## Screening films that contain arsenic by electron affinity

Using LDA in CP2K 2026.2, we go through 12 films that contain arsenic one at a time, looking for an electron affinity of 3.543 eV within 0.020 eV. The crystal structures had been relaxed beforehand, using PBEsol.

For reference, these are the band gaps of the candidates from earlier calculations.

```
candidate	crystal structure	film	band gap (eV)
AlIn2Sb2As(11-20)	P3m1	4.4 Å	1.329
Ga4InSb2As3(010)	Cm	8.4 Å	0.812
GaAs(10-10)	wurtzite	10.4 Å	0.887
In3AsP2(11-20)	P3m1	8.4 Å	1.056
GaIn2As3(100)	I-4m2	4.2 Å	1.093
Ga4SbAsP2(010)	Cm	10.0 Å	0.664
InAs(10-10)	wurtzite	7.4 Å	0.783
Ga3AlAs4(11-20)	R3m	8.0 Å	0.964
Al6As5P(010)	Cm	12.0 Å	1.011
Ga2AsN(11-20)	R3m	3.6 Å	2.026
Ga5As4P(11-20)	R3m	4.0 Å	1.545
Ga4InAs2P3(010)	Cm	7.9 Å	1.037
```

Among films that contain arsenic, a larger band gap mostly goes with a smaller electron affinity, according to earlier results. That helps us pick the next candidate. We begin with Al6As5P(010), which gives 4.438 eV. The value is too high. Going to a larger band gap, the next candidate is Ga2AsN(11-20) at 2.026 eV, giving 3.540 eV. This is the crystal we were looking for, found after two runs.